### Locating a desired mean nearest-neighbour distance among crystals of three elements

Which of 16 crystals of three elements has a mean nearest-neighbour distance of 1.6837 Å, within 0.0500 Å? Candidates were calculated one after another with LDA in VASP. Known values of the mean atomic mass for all candidates are given in the following table.

| candidate | structure | mean atomic mass (u) |
|---|---|---|
| Pd4SiGe | P4/mmm | 87.73 |
| MgRh2O4 | spinel | 42.02 |
| PbBi2Te4 | I-4m2 | 162.22 |
| KZn2Al2 | I4/mmm | 44.76 |
| TiWSi4 | C2/m | 57.34 |
| EuMg2Cu9 | P6_3/mmc | 64.37 |
| Mg4GeBr4 | P-43m | 54.39 |
| TiSnO4 | I-4m2 | 38.43 |
| In2SiS | R3m | 72.45 |
| ZrPtSi | half-Heusler | 104.80 |
| Pd3Ru2Si10 | I4/mmm | 53.48 |
| AgAuS | Cmcm | 112.30 |
| AlBN2 | P-4m2 | 16.45 |
| Sc2Si2O7 | C2/m | 23.46 |
| Fe3CoB2 | Fmm2 | 41.35 |
| BaHI | P4/nmm | 88.41 |

In earlier results for crystals of three elements, those with a higher mean atomic mass were mostly found to have a larger mean nearest-neighbour distance, and the candidates were selected accordingly. For PbBi2Te4, the first candidate, the calculated mean nearest-neighbour distance is 3.0938 Å. With the value above the target, we turned to TiSnO4, whose mean atomic mass is lower at 38.43 u, giving 1.9700 Å. Being too high, the value calls for a lower mean atomic mass. For AlBN2, with 16.45 u, the result is 1.6821 Å. No other candidates were needed, because this crystal meets the target of 1.6837 Å within the tolerance.